To find the biaxial strain in the (0001) plane that brings the mean nearest-neighbour distance of WS2 (P6_3/mmc) to 2.4344 Å (within 0.0020 Å), a series of PET-MAD-S 1.6+D3(BJ) calculations was run in UPET. Runs are available only at -1.5, 0, +1.5 and +3 %.

Run 1 was made at 0 % and gave 2.4080 Å.

Current result: too low. It is known that stretching a crystal usually moves its atoms apart. That points to +1.5 %, which gives 2.4209 Å.

A straight line through the last two runs reaches the target at about +3.1 %. The nearest available setting is +3 %, which gives 2.4344 Å.

That is within tolerance of the target, so the search stops here.